For CaZn2P2 (P-3m1), we look for the biaxial strain in the (0001) plane giving a mean nearest-neighbour distance of 2.56 Å, accepting results within 0.01 Å. The calculations use PBEsol in VASP. Only the settings -3, -1.5, 0, +1.5 and +3 % are available for runs in this workflow.

A first calculation at 0 % returns 2.51 Å.

At this point the result is too low. It is known that stretching a crystal usually moves its atoms apart, so the search moves to +3 %, obtaining 2.56 Å.

This meets the target of 2.56 Å within the tolerance, which concludes the search.